Among 10 films that contain tellurium, I searched for one with an electron affinity within 0.040 eV of 2.485 eV, calculating the candidates one at a time with HSE06 in VASP 6.6.1. For the structures I relied on a prior relaxation with PBE.

Values of the band gap from earlier calculations are available for all candidates. They are listed here.

```
candidate          crystal structure                     film  band gap (eV)
CdGe2Te3(11-20)                    –  13 Å, Cd at the surface          0.940
GeTe(11-20)                      R3m                    6.3 Å          1.003
CdPbTeSe(11-20)                  R3m                    8.7 Å          2.339
SrMgTeSe(11-20)                  R3m                    8.7 Å          2.593
Sc2GeTe2Se2(100)                Imm2                    8.5 Å          1.122
Ge5Te3SeS(010)                    Cm                    6.2 Å          1.121
Sb2Te2Se(010)                     Pm                   10.5 Å          0.578
CdHgTeSe(11-20)                  R3m                    4.6 Å          2.311
Ge2SnTe2Se(11-20)               P3m1                    8.5 Å          1.117
Pb2TeSe(11-20)                  R-3m                    4.5 Å          1.911
```

For films that contain tellurium, earlier results indicate that a larger band gap mostly goes with a smaller value of electron affinity, and I chose the candidates with this in mind.

1. The first candidate is Ge2SnTe2Se(11-20), and its electron affinity comes out as 3.971 eV.
2. The result lies above the target, so the next candidate was SrMgTeSe(11-20), with a larger band gap of 2.593 eV. Its result is 2.512 eV.

I therefore take this crystal as the answer to the search, after two runs in total.